We now ask at which share of Mg replaced by Zn the band gap of MgF2 (rutile) reaches 4.4 eV, to within 0.2 eV, and we answer this with calculations using PBEsol in VASP. In answering this, we are restricted to the settings at which a run can be made, namely 0, 25, 50, 75 and 100 %.

At 100 %, the first calculation gives a value of 3.4 eV. The first run was made at one end of the range of settings, and its value came out too low. Only settings on one side of it are left to try, so we turn next to 50 %, which gives 4.5 eV. Since this is within the tolerance of the target, the search ends at this point.